For Cd5SeS4 (R3m), the question is which biaxial strain in the (0001) plane yields a volume per atom of 26.26 Å³, within 0.03 Å³. The answer is sought through r2SCAN calculations performed with VASP. The admissible settings are limited to -1, -0.5, 0, +0.5 and +1 %.

The first run, at 0 %, gives 26.12 Å³.

At this stage the result is too low. It is known that stretching a crystal usually gives it more volume. The search therefore moves to +1 %, where the value is 26.40 Å³.

The straight line through the previous two results meets the target at about +0.50 %. Taking the nearest available setting, +0.5 %, the value obtained is 26.26 Å³.

The value is sufficiently close to the target of 26.26 Å³, and the search is complete after three runs.